For HfTiPb2O6 (P4mm), the biaxial strain in the (001) plane is to be found at which the volume per atom comes to 13.407 Å³ ± 0.020 Å³. Each setting is calculated with PBEsol in VASP. We can perform runs at -2, -1, 0, +1 and +2 %, but at no other settings.

Run 1 is made at 0 %. It gives 13.277 Å³. The present result is too low, and stretching a crystal usually gives it more volume. This points to +1 % as the next setting. There the value comes out at 13.402 Å³. The result lies close enough to the target of 13.407 Å³, and the search stops after two runs.